Among 14 crystals of two elements, the one with a density of states near the Fermi level of 0.35 states/eV per atom, within 0.02 states/eV per atom, was sought. The density of states near the Fermi level was calculated for one candidate at a time at the PBE+D3 level with Quantum ESPRESSO 7.5. The mean nearest-neighbour distance of each candidate, as known from earlier calculations, is listed in the following table.

```
candidate     structure  mean nearest-neighbour distance (Å)
BiI2             I4/mmm                                3.387
Zn3P2             Pn-3m                                2.436
Mg2Sn      antifluorite                                2.920
LuSi2            P6/mmm                                2.559
CdO           rock salt                                2.371
HgTe          rock salt                                3.030
Cu3Au        Cu3Au type                                2.626
SbI2             I4/mmm                                3.325
AlIn            WC type                                3.125
Au3As        Cu3Au type                                2.921
LiAl            WC type                                2.784
ZnAl            WC type                                2.779
AlCu             P4/mmm                                2.577
LiAl3        Cu3Au type                                2.816
```

Earlier results for crystals of two elements show that those with a larger mean nearest-neighbour distance mostly have a higher density of states near the Fermi level. This trend was used to guide the choice of candidates.

The search was started with AlCu, giving 0.32 states/eV per atom.

Since the value fell short of the target, Cu3Au, with a larger mean nearest-neighbour distance of 2.626 Å, was calculated next, yielding 0.28 states/eV per atom.

The result for Cu3Au moved away from the target, contrary to the rule of thumb, which indicates that the mean nearest-neighbour distance is not the only factor. The search was nevertheless continued. As the value was too low, ZnAl was taken next because of its larger mean nearest-neighbour distance of 2.779 Å. A value of 0.35 states/eV per atom was obtained.

With this value, the crystal sought was found, and no further candidates were examined.